### Search over pressure for a given lattice parameter c of Hf2Ti2C3N (R3m)

Task: set the pressure so that the lattice parameter c of Hf2Ti2C3N (R3m) is 30.425 Å, within 0.040 Å. Method: optB88-vdW. Program: CP2K. The choice of setting is limited to 0, 3, 6 and 12 GPa.

The first run, at 0 GPa, gives 30.780 Å. Result so far: too high. From physics, pressure usually shortens the lattice parameters. The search therefore continues with 6 GPa, which gives 30.546 Å. Drawing a straight line through the last two results points to about 9.1 GPa. The next run is at 12 GPa, the nearest possible. It gives 30.333 Å. The target 30.425 Å falls between two neighbouring settings, 6 GPa and 12 GPa. Neither result is within the tolerance. The search stops here. The nearest result comes from 12 GPa and is 30.333 Å. Interpolating linearly, the target would be reached at about 9.4 GPa.